### Screening of crystals of three elements by density

Using PBE in VASP, the density of 12 crystals of three elements is calculated one candidate at a time until one lies within 0.20 g/cm³ of 5.73 g/cm³. The known mean atomic mass of the candidates is as follows.

\begin{tabular}{lrr}
\hline
candidate & structure & mean atomic mass (u) \\
\hline
Hf2SnTe6 & P1 & 137.9 \\
TiSnTe3 & R-3m & 109.9 \\
CePt3B & P4mm & 147.2 \\
Be3TeF4 & P1 & 28.8 \\
AlGa2P3 & Imm2 & 43.2 \\
Li3BrO & Pm-3m & 23.3 \\
BaTlN & P4/mmm & 118.6 \\
Na4TiO3 & I4/mcm & 23.5 \\
Mg2Zn3O & P6/mmm & 43.5 \\
Al3BP4 & Pmm2 & 27.0 \\
ZrHfS3 & P4mm & 73.2 \\
Al2GaAs3 & Cm & 58.1 \\
\hline
\end{tabular}

For crystals of three elements, earlier results indicate that the density is mostly higher where the mean atomic mass is higher. The choice of candidates follows this.

The search begins with BaTlN. Its density is 6.98 g/cm³. The result exceeds the target. The next candidate therefore has a lower mean atomic mass: TiSnTe3 (109.9 u), which gives 5.86 g/cm³. The crystal matches the target value 5.73 g/cm³ within the tolerance, which ends the search.